Goal: a transverse speed of sound of 3.13 km/s, within 0.06 km/s, among 15 crystals that contain phosphorus. Candidates are run singly with GFN1-xTB in tblite 0.8.0. The table gives the known mean atomic mass of every candidate.

| candidate | structure | mean atomic mass (u) |
|---|---|---|
| Al8As5P3 | Amm2 | 42.7 |
| Al3Ga5As4P4 | Cm | 53.3 |
| Al3As2P | Cc | 43.6 |
| In5AsP4 | I-4 | 77.3 |
| Al4SbAsP2 | I-42m | 45.8 |
| In5As3P2 | R3m | 86.1 |
| Ga4SbAs2P | I-42m | 72.7 |
| Ga3InAsP3 | P3m1 | 61.5 |
| AlGa2In2AsP4 | Cm | 59.5 |
| B6PN5 | R3 | 13.8 |
| Al3Ga2InP6 | Cm | 43.4 |
| Al4In3As3P4 | R3m | 57.2 |
| Al6SbAs4P | Cm | 51.2 |
| Al2GaAsP2 | I-4m2 | 43.4 |
| In8As5P3 | P2 | 86.6 |

Among crystals that contain phosphorus, a higher mean atomic mass has mostly gone with a lower transverse speed of sound in earlier results. The search uses this to choose candidates. The first candidate is AlGa2In2AsP4, with a transverse speed of sound of 2.75 km/s. The result is below target. Next is Al3Ga5As4P4, with a lower mean atomic mass of 53.3 u, giving 2.86 km/s. From a straight line through the last two points, the target lies at a mean atomic mass of roughly 38.1 u. Al8As5P3, with 42.7 u, comes closest and gives 3.11 km/s. The result lies within the tolerance, so the search stops at this crystal.